For PbZrO3 (P4mm), the biaxial strain in the (100) plane is varied until the mean nearest-neighbour distance comes within 0.0004 Å of 2.1506 Å, with each setting calculated in CP2K at the PBE level. Runs are possible at the following settings only: 0, +1.2, +2.4 and +3.6 %.

A first calculation at 0 % yields 2.1586 Å. The first run was made at the extreme setting of the range, and the value obtained there was too high. Only settings on one side remain, so +1.2 % is run next. It gives 2.1561 Å. From a linear estimate based on the last two results, the target is expected near +3.8 %. The closest setting that can be used is +3.6 %, where 2.1504 Å is obtained. With this result inside the tolerance, the search is complete after three runs.